## Screening crystals of three elements by their formation energy

The task is to find, among 12 crystals of three elements, a crystal whose formation energy is -0.309 eV/atom, allowing a deviation of 0.070 eV/atom. We calculate the candidates one after another with r2SCAN in VASP 6.6.1. For every candidate the mean atomic mass is already known, as listed in the following table.

| candidate | structure | mean atomic mass (u) |
|---|---|---|
| CaPbO3 | I4/mcm | 59.1 |
| HfVNi4 | Pmmn | 77.4 |
| BiPS4 | Cmcm | 61.4 |
| Cs2PtCl6 | Fm-3m | 74.8 |
| K4CdSb2 | R-3m | 73.2 |
| MgGa2As2 | Cmmm | 62.7 |
| MnFeBi | P-62m | 106.6 |
| Si7Ge2Sn7 | P3m1 | 73.3 |
| Hg2TeS | P4/mmm | 140.2 |
| ZnSn4S5 | I4/mmm | 70.1 |
| SiSb12O20 | I23 | 54.8 |
| K5NaSe3 | P-62m | 50.6 |

To choose among the candidates, we can draw on earlier results for crystals of three elements. In these, crystals with a higher mean atomic mass mostly have a higher formation energy.

We begin with MgGa2As2. Its formation energy comes out as 0.147 eV/atom. We are above the target, so we look for a lower mean atomic mass. The choice falls on K5NaSe3, with 50.6 u, which gives -1.117 eV/atom. A straight line through the last two results places the target at a mean atomic mass of about 58.3 u. Of the remaining candidates, CaPbO3 comes nearest, with 59.1 u, and it gives -1.856 eV/atom. Against our expectation, CaPbO3 takes us further from the target. Evidently the mean atomic mass does not determine the result on its own. Since the value is too low, the next candidate should have a higher mean atomic mass. We take BiPS4 (61.4 u) and find -0.297 eV/atom. Since the value lies within the tolerance, this is the crystal we set out to find. In total the search required four runs.